Candidates among crystals that contain zinc with a prescribed formation energy

A crystal with a formation energy of -1.7981 eV/atom, to within 0.0600 eV/atom, is to be found among 10 crystals that contain zinc. Each candidate is calculated in turn with AM05 in SIESTA 5.4.2.

Earlier calculations provide the mean nearest-neighbour distance of every candidate. The values are shown below.

```
candidate           mean nearest-neighbour distance (Å)
ZnCd5Te6 (P31m)                                   2.757
Li3ZnAg4 (Im-3m)                                  2.681
ZnAu (CsCl type)                                  2.710
Mg3ZnSi2O8 (R-3m)                                 1.791
ZnIn2Te4 (I-4)                                    2.707
ZnHg4Se3S2 (Imm2)                                 2.510
MgZn2O3 (C222)                                    1.980
ZnCd3Te2Se2 (P3m1)                                2.674
MgZn2O3 (Cm)                                      1.979
RbZn2BH2O3 (R32)                                  1.645
```

In the earlier results for crystals that contain zinc, the formation energy was mostly higher for crystals whose mean nearest-neighbour distance is larger. This trend guided the order in which candidates were examined.

1. The search begins with ZnCd3Te2Se2, which gives -0.4017 eV/atom.
2. With the result too high, MgZn2O3 (Cm) is taken next, as its mean nearest-neighbour distance of 1.979 Å is smaller. It gives -1.8008 eV/atom.

The target of -1.7981 eV/atom is matched within the tolerance by this crystal, and the search was closed after two runs.